Exercise: screening crystals that contain indium by formation energy

Calculations with r2SCAN in the unnamed code, one candidate at a time, are used to find which of 12 crystals that contain indium has a formation energy of -0.409 eV/atom, within 0.010 eV/atom.

Before the search, we gather the mean nearest-neighbour distance of each candidate from earlier calculations into a table.

<table>
<tr><th>candidate</th><th>mean nearest-neighbour distance (Å)</th></tr>
<tr><td>Al2InAsN4 (P-42m)</td><td>1.973</td></tr>
<tr><td>GaIn6Sb7 (R3m)</td><td>2.798</td></tr>
<tr><td>Ga2InN3 (C222)</td><td>1.991</td></tr>
<tr><td>Ga2In5As7 (R3m)</td><td>2.566</td></tr>
<tr><td>Al2Ga3InP6 (C2)</td><td>2.378</td></tr>
<tr><td>In2SbAs (R3m)</td><td>2.709</td></tr>
<tr><td>Al2GaInP4 (P3m1)</td><td>2.390</td></tr>
<tr><td>In3Ag (P6_3/mmc)</td><td>2.893</td></tr>
<tr><td>ZrInN2 (P4/nmm)</td><td>2.287</td></tr>
<tr><td>AlInBN3 (P3m1)</td><td>1.755</td></tr>
<tr><td>Ga3InAs4 (P-43m)</td><td>2.488</td></tr>
<tr><td>InPd5 (R32)</td><td>2.783</td></tr>
</table>

For crystals that contain indium, earlier results suggest that the formation energy tends to be higher when the mean nearest-neighbour distance is larger. We let this guide the search. Starting with AlInBN3, we find a formation energy of -0.483 eV/atom. Too low. We therefore choose Al2InAsN4, whose mean nearest-neighbour distance is larger (1.973 Å), and find -0.403 eV/atom. The result fits the target of -0.409 eV/atom, so this is the crystal we wanted. In all, the search took two runs.